### Finding a wanted effective hole mass among crystals that contain scandium

This section searches 10 crystals that contain scandium for a crystal with an effective hole mass of 3.294 mₑ, allowing a deviation of 0.070 mₑ. Calculations with PBEsol in VASP 6.6.1 are carried out for one candidate after another. For each candidate, the band gap has already been calculated. These values are given in the table that follows.

```
candidate             band gap (eV)
ScAlIn2O6 (Cm)                 2.20
ScInO3 (R3m)                   2.22
ScInCu2W4O16 (C2)              0.82
ScPdP (half-Heusler)           0.61
YScAl2N4 (Pmmm)                0.64
Sc2AlInS6 (R3)                 1.32
YSc4AlInN7 (Cm)                0.59
Y2Sc4GaInN8 (Pm)               0.57
Sc4AlGa3N8 (Cm)                0.70
Sc2ZnS4 (spinel)               0.38
```

For crystals that contain scandium, earlier results show a general trend: where the band gap is larger, the effective hole mass is mostly larger. This trend guides the choice.

1. The calculation for YScAl2N4, the first candidate, gives 0.297 mₑ.
2. Because the last result is too low, the search moves to a crystal with a larger band gap, namely ScAlIn2O6 (2.20 eV). The result is 3.280 mₑ.

Since this result is within the tolerance of the target value, the search among the candidates is complete.